### The density of Na6GeS (P-6m2) and the pressure needed to reach a given value

The question for Na6GeS (P-6m2) is this: at which pressure does its density come to 2.09 g/cm³, within 0.02 g/cm³? Calculations with PBEsol in GPAW will tell us. In answering this, we are restricted to the settings at which a run can be made, namely 0, 1, 2 and 4 GPa.

Starting at 0 GPa, we obtain 2.00 g/cm³. To correct a value that is too low, we use the fact that pressure raises the density. It points to 1 GPa as the next setting, for which we find 2.09 g/cm³. The result therefore lies close enough to the target of 2.09 g/cm³, and we stop after two runs.